### Screening crystals that contain titanium for a given density

Among 13 crystals that contain titanium, one with a density of 6.1 g/cm³, within 0.2 g/cm³, is sought. Calculations use WC in SIESTA, for one candidate at a time.

We already know the mean atomic mass of every candidate. The values are listed here.

| candidate | mean atomic mass (u) |
|---|---|
| Ti3Se2O4 (C2) | 40.6 |
| TiAlNiRu (P4mm) | 58.7 |
| Ti3TaSi4 (Pmmm) | 54.6 |
| Sr2TiTaO6 (P4/mmm) | 50.0 |
| HfTi3O8 (Cmmm) | 37.5 |
| ZrTiPb2O6 (P4/mmm) | 64.9 |
| TiO2 (P4_2/nmc) | 26.6 |
| Ca2ZrTiO6 (I4/m) | 31.5 |
| TiReB (Fmmm) | 81.6 |
| Ti2TaNbSi8 (Pm) | 49.5 |
| TiNbMo2Si4 (Pmm2) | 55.6 |
| TiZn2PbO6 (R3) | 48.2 |
| TiWTe8 (P422) | 125.3 |

Among crystals that contain titanium, earlier results link a higher mean atomic mass to a higher density in most cases. This guides the search. We start with TiReB. The calculated density is 11.7 g/cm³. The result is too high. We turn to a lower mean atomic mass and choose TiO2 (26.6 u). It yields 4.6 g/cm³. A straight line through the last two results puts the target at a mean atomic mass of about 38.2 u. Of the crystals left, HfTi3O8 comes nearest, with 37.5 u. It gives 5.7 g/cm³. By a straight line through the last two results, the target needs a mean atomic mass of about 41.5 u. We pick Ti3Se2O4, whose mean atomic mass of 40.6 u is closest. It gives 2.8 g/cm³. This result goes the wrong way. By the rule of thumb, Ti3Se2O4 should have come closer. Clearly the mean atomic mass is not the only factor. The search continues. Since the result is too low, TiAlNiRu comes next. Its mean atomic mass of 58.7 u is higher. The calculation gives 7.4 g/cm³. The last two results suggest, on a straight line, a mean atomic mass of about 53.6 u. So Ti3TaSi4 comes next, with 54.6 u. It gives 6.2 g/cm³. This meets the target of 6.1 g/cm³, so the search ends here.